The aim is to find the pressure at which the density of states near the Fermi level of TlAuAsCl (P3m1) reaches 0.600 states/eV per atom, within 0.006 states/eV per atom. This is determined by a series of optB88-vdW calculations in CP2K 2026.2. The crystal structures used in these calculations had previously been relaxed with rev-vdW-DF2. Within this study, a crystal can be evaluated at 0, 1, 2, 3 and 4 GPa only.

At 0 GPa, the initial calculation yields 0.556 states/eV per atom. The first run used the extreme setting, and the value it gave is too low. Only settings on one side of the range remain, so 1 GPa is tried next. It gives 0.600 states/eV per atom. This is within the tolerance around the target, and no further runs are needed. The search required two runs in total.